Question: which of the 14 crystals that contain tantalum has a density of 10.488 g/cm³, within 0.300 g/cm³? The density is calculated with PBE in GPAW, one candidate at a time. Known in advance, the mean atomic mass of every candidate:

| candidate | structure | mean atomic mass (u) |
|---|---|---|
| TaSbSe5 | I4mm | 99.65 |
| TaGa | P4/mmm | 125.34 |
| Ta2NbB6 | R-3m | 57.74 |
| Ti3TaSi4 | Pm | 54.61 |
| Ta2VSi6 | Fmmm | 64.59 |
| Ta2SiGe | Pmmm | 115.65 |
| TaNbP2 | Cm | 83.95 |
| TaNb2Ge6 | C222 | 89.17 |
| TaSi2 | I4/mmm | 79.04 |
| TaGa | P6_3/mmc | 125.34 |
| Ta2WCN2 | Amm2 | 97.63 |
| HfTa2C3 | I4/mmm | 96.07 |
| Ta3Ru5W2 | P2/m | 141.59 |
| TaNiIr2Si4 | Pm | 92.05 |

Trend for crystals that contain tantalum from earlier results: higher mean atomic mass, mostly higher density. The candidates are chosen accordingly.

Run 1, Ta2VSi6: 7.521 g/cm³. Since the last result is too low, the next candidate has a higher mean atomic mass: TaNiIr2Si4, at 92.05 u, giving 10.699 g/cm³. The target is 10.488 g/cm³, and this crystal meets it. Total: two runs.